A survey of crystals that contain lanthanum for a target elastic constant C12

To identify, among 13 crystals that contain lanthanum, a crystal with an elastic constant C12 of 67.06 GPa to within 3.00 GPa, PET-OMat-S calculations in UPET 0.3.1 are carried out for one candidate after another.

The table below lists the mean nearest-neighbour distance of each candidate, taken from calculations carried out previously.

| candidate | structure | mean nearest-neighbour distance (Å) |
|---|---|---|
| LaMn4Zn8 | I4/mmm | 2.593 |
| LaSmSb2Te2 | P4mm | 3.186 |
| CaLa4HgSe8 | I-4 | 2.965 |
| LaPd2Si | R-3m | 2.694 |
| LaPtSb | half-Heusler | 2.971 |
| SrLaBi | I4/mmm | 3.483 |
| LaIn3 | Cu3Au type | 3.391 |
| LaAl2As2 | P-3m1 | 2.677 |
| NaLaCu10 | P6/mmm | 2.564 |
| LaCoAgGe2 | I-4m2 | 2.690 |
| La2VCuO6 | P4/mmm | 2.077 |
| La2ZnSiO6 | P4/mmm | 2.008 |
| LaCd | CsCl type | 3.410 |

The choice is guided by earlier results for crystals that contain lanthanum, in which the elastic constant C12 is mostly lower where the mean nearest-neighbour distance is larger.

The first candidate is SrLaBi, whose elastic constant C12 comes out at 13.29 GPa. To raise the result, a candidate with a smaller mean nearest-neighbour distance is needed, and LaCoAgGe2 (2.690 Å) is calculated next, giving 56.14 GPa. On a linear estimate from the last two results, the target corresponds to a mean nearest-neighbour distance of roughly 2.488 Å. The closest remaining candidate is NaLaCu10, at 2.564 Å, which yields 63.05 GPa. This is too low, so a crystal with a smaller mean nearest-neighbour distance is taken next: La2VCuO6, whose mean nearest-neighbour distance is 2.077 Å. It gives 81.79 GPa. The search therefore closes here. For the wanted crystal, the evidence gathered thus far and the guiding rule indicate a mean nearest-neighbour distance somewhere between 2.077 Å and 2.564 Å, and no remaining candidate has one in that interval. The nearest value obtained was 63.05 GPa, for NaLaCu10.